## Surface energy across films that contain tungsten: searching for a target value

The question is which of 11 films that contain tungsten has a surface energy of 2.160 J/m², within 0.080 J/m². The surface energy is calculated with PBE in Quantum ESPRESSO 7.5, one candidate at a time. Here are the mean nearest-neighbour distances of the candidates, taken from calculations done before:

```
candidate     crystal structure    film  mean nearest-neighbour distance (Å)
WMo(010)                   Cmmm   6.7 Å                                2.689
WMo2(001)                  Fmmm   6.7 Å                                2.680
WSiC2(11-20)                R3m   9.3 Å                                1.905
WMo4(100)                  C2/m   6.5 Å                                2.609
Ta2WMo3(010)               Amm2   9.2 Å                                2.729
Ca2WN2(010)                C2/m   7.8 Å                                2.117
NbW(100)                   Cmmm   9.7 Å                                2.719
RuWO4(100)                 Cmmm   6.8 Å                                1.899
TaWMo(11-20)               P3m1   6.8 Å                                2.714
NbW2Mo3(010)               Amm2   6.8 Å                                2.707
WSi2(101)                I4/mmm  14.9 Å                                2.583
```

Earlier results for films that contain tungsten show that those with a larger mean nearest-neighbour distance mostly have a higher surface energy. That is a useful guide when choosing the next candidate.

Starting with WMo(010), the result is 3.110 J/m². We are above the target, so I chose Ca2WN2(010), which has a smaller mean nearest-neighbour distance (2.117 Å). The calculation gives 0.780 J/m². Too low. A larger mean nearest-neighbour distance should help, so WMo2(001) is next, with a mean nearest-neighbour distance of 2.680 Å, and it gives 2.937 J/m². Too high. A smaller mean nearest-neighbour distance should help, so WSi2(101) is next, with a mean nearest-neighbour distance of 2.583 Å, and it gives 2.107 J/m². So this crystal is the one, found after four runs.